The task is to find a crystal with an effective hole mass of 0.30 mₑ, within 0.01 mₑ, among 8 crystals of space group Cm. Calculations run one by one with PBEsol in GPAW with local orbitals. Earlier calculations give the minimum direct gap for every candidate. These values are listed here.

| candidate | minimum direct gap (eV) |
|---|---|
| Zn5SeS4 | 1.82 |
| Al3Ga2InAs6 | 0.84 |
| Al3Ga2InP6 | 1.80 |
| Al6Sb5As | 0.93 |
| Zn4Te2SeS | 0.88 |
| Al3Ga2InSb6 | 0.40 |
| B6Sb5As | 1.13 |
| Al2Ga5InP8 | 1.25 |

The search relies on earlier results for crystals of space group Cm. In these, the effective hole mass is mostly larger where the minimum direct gap is larger.

The search starts with Zn5SeS4, which gives 0.35 mₑ.

The result is above the target. Al2Ga5InP8 has a smaller minimum direct gap (1.25 eV) and is tried next. It gives 0.30 mₑ.

This is the crystal the search was for. The search ends.